Determination of the biaxial strain in the (0001) plane at which Zn3HgTe2S2 (P3m1) attains a target density

For Zn3HgTe2S2 (P3m1), the biaxial strain in the (0001) plane giving a density of 6.050 g/cm³, with a tolerance of 0.008 g/cm³, was searched for. The calculations were carried out at the PET-OMAD-S level using UPET. Calculations can be performed only at the following settings: -1.5, -1, -0.5 and 0 %.

The first run, at -1 %, gave 6.067 g/cm³. So far the result is too high. It is known that stretching a crystal usually lowers its density. Accordingly, -0.5 % is chosen as the next setting, and 6.025 g/cm³ is obtained. The search is ended without a suitable setting. For the neighbouring settings -1 % and -0.5 %, results on either side of 6.050 g/cm³ were obtained, and neither lies within the tolerance. The nearest result, 6.067 g/cm³, was given by -1 %. Linear interpolation between the two places the target at about -0.80 %.